At which pressure does the lattice parameter c of MoSe2 (P6_3/mmc) come to 12.539 Å, within 0.020 Å? Calculations with LDA in SIESTA 5.4.2 answer the question. The data set contains runs at 0, 1, 2 and 3 GPa only.

Starting at 0 GPa, the calculation gives 12.673 Å. The current value is too high, and pressure usually shortens the lattice parameters. The search therefore continues with 2 GPa, where it finds 12.413 Å. The last two runs, joined by a straight line, point to about 1.0 GPa. The closest available setting, 1 GPa, gives 12.525 Å. This value falls within the tolerance of the target, so the search ends here after three runs.